Our task is to locate the pressure that brings the density of Zn5CdS6 (P3m1) to 4.38 g/cm³, within 0.01 g/cm³, by means of PET-OMAD-S calculations in UPET 0.3.1. The search is restricted to the settings at which runs can be performed, namely 0, 0.5, 1 and 1.5 GPa.

We begin at 0 GPa, which yields 4.35 g/cm³. As the value found so far is too low and pressure raises the density, the search continues with 1 GPa. The result at this setting is 4.41 g/cm³. Drawing a straight line through the two most recent points, we expect the target at roughly 0.50 GPa. The closest setting we can use is 0.5 GPa. It gives 4.38 g/cm³. The result therefore meets the target within the tolerance. In total, three runs were needed.